**Tuning the pressure of Lu (hcp) by biaxial strain in the plane normal to [001]**

This search looks for the biaxial strain in the plane normal to [001] at which the pressure of Lu (hcp) hits −1.3 GPa to within 0.2 GPa, using PBEsol as implemented in the unnamed plane-wave code. Only -3, -2.5, -2, -1.5, -1, -0.5, +1 and +2.5 % are available as settings for a run.

At −1.5 % the result is 1.2 GPa.
The current result is too high. It helps to recall that stretching a crystal lowers the pressure in it. Following that, we moved to −0.5 %, with a result of 0.4 GPa.
The linear estimate from the two latest results is about +1.63 %. At +1 %, the nearest available setting, the result is −0.7 GPa.
A linear estimate from the last two runs points to about +1.82 %. We run at the closest available setting, +2.5 %, and get −1.8 GPa.
The search ends without a match. The target of −1.3 GPa lies between the results for +1 % and +2.5 %, which are neighbouring settings, but neither result is within the tolerance. The closer one is +2.5 %, with −1.8 GPa. A straight line between the two results reaches the target at about +1.82 %.